Among crystals of space group Pm: a crystal with a specified density

This brief searches 9 crystals of space group Pm for a density of 8.58 g/cm³ within 0.20 g/cm³. Candidates are calculated one by one with WC in SIESTA 5.4.2. The mean atomic mass of each candidate is already known and is listed below.

```
candidate     mean atomic mass (u)
Pt2Ru2Si3Ge                     94
Ga4AsP3                         56
TiNi2PtSi4                      59
ZrHfTi2Si3Ge                    65
MgZn3O4                         36
Ta2NbPC2                        85
Al4AsP3                         34
Al2Ni2CuAg5                     77
Mg2Ge3Sn3O8                     47
```

Earlier results for crystals of space group Pm show that those with a higher mean atomic mass mostly have a higher density, which guides the choice.

The first candidate is TiNi2PtSi4, with a density of 7.16 g/cm³. That is too low. The next candidate has a higher mean atomic mass: ZrHfTi2Si3Ge (65 u), which gives 6.68 g/cm³. Against the rule of thumb, ZrHfTi2Si3Ge lands further from the target. The mean atomic mass alone does not decide the outcome, and the search goes on. As the value is below the target, Al2Ni2CuAg5 is chosen next for its higher mean atomic mass of 77 u. It yields 8.59 g/cm³. The search ends with this crystal, which meets the target after three runs.